My aim was a crystal with a longitudinal speed of sound of 10.189 km/s, within 0.100 km/s, chosen from 11 crystals that contain scandium. I calculated each candidate's longitudinal speed of sound in turn with PET-OMAD-S+D3(BJ) in UPET 0.3.1.

Earlier calculations already give the volume per atom of each candidate, and I have collected them in the table below.

| candidate | volume per atom (Å³) |
|---|---|
| YSc2In2N5 (R3m) | 12.021 |
| YSc2InN4 (Cmmm) | 12.028 |
| Sc6GaN7 (R-3m) | 10.604 |
| Sc4AlInN6 (C2/m) | 10.666 |
| YSc2N3 (I4/mmm) | 11.982 |
| YSc3InN5 (Cm) | 11.770 |
| YSc4InN6 (Cm) | 11.634 |
| ScAl3N4 (Pm-3m) | 8.977 |
| ScAlN2 (P4/mmm) | 9.669 |
| YSc6N7 (R-3m) | 11.287 |
| Sc2AlGa2N5 (R3m) | 9.664 |

In earlier results for crystals that contain scandium, a larger volume per atom is mostly paired with a lower longitudinal speed of sound. I used that pattern to decide which candidate to try.

The search opens with YSc2InN4, whose longitudinal speed of sound turns out to be 7.704 km/s. Falling short of the target, I turned to a crystal with a smaller volume per atom, ScAlN2 at 9.669 Å³. It gives 10.585 km/s. Since the value is too high, I chose Sc6GaN7, with a volume per atom of 10.604 Å³, which is larger. The result is 9.154 km/s. After three runs, the search ends without a match. Going by the results so far and the rule I used to steer the search, the crystal I was after should have a volume per atom between 9.669 Å³ and 10.604 Å³. Yet none of the candidates I had not tried falls in that range. The closest I came was ScAlN2, at 10.585 km/s.